### Selecting by ionisation energy among films that contain sulfur

The task is to identify, from 12 films that contain sulfur, a crystal whose ionisation energy equals 5.45 eV within 0.07 eV. I proceed candidate by candidate, calculating the ionisation energy with r2SCAN in GPAW.

Earlier calculations provide the mean nearest-neighbour distance of every candidate, and I collect them here.

\begin{tabular}{lrrr}
\hline
candidate & crystal structure & film & mean nearest-neighbour distance (Å) \\
\hline
Cd3Se2S(100) & I-4m2 & 6.5 Å & 2.5525 \\
Na2S(111) & antifluorite & 7.5 Å & 2.8033 \\
PtS(101) & P4\_2/mmc & 12.1 Å & 2.2829 \\
BeS(10-10) & wurtzite & 17.7 Å & 2.0770 \\
SrS(110) & rock salt & 12.7 Å & 2.9354 \\
CdPbSeS(11-20) & P3m1 & 6.1 Å & 2.6036 \\
Cd2SeS(100) & Pmn2\_1 & 4.2 Å & 2.4941 \\
Ga2SeS(100) & Pmn2\_1 & 9.3 Å & 2.3219 \\
Ga2GeS(110) & I-42d & 4.0 Å & 2.3669 \\
YTlS2(11-20) & R-3m & 7.9 Å & 2.7374 \\
Li2S(11-20) & P6\_3/mmc & 7.8 Å & 2.3096 \\
CdS(10-10) & NiAs type & 13.2 Å & 2.6945 \\
\hline
\end{tabular}

To choose among the candidates, I rely on a trend seen in earlier results for films that contain sulfur: where the mean nearest-neighbour distance is larger, the ionisation energy is mostly lower.

A first calculation, for PtS(101), gives 5.60 eV. The result is above the target. Moving to a larger mean nearest-neighbour distance, I took Ga2SeS(100), at 2.3219 Å, which gives 5.49 eV. This crystal is the one sought, and two runs were enough to find it.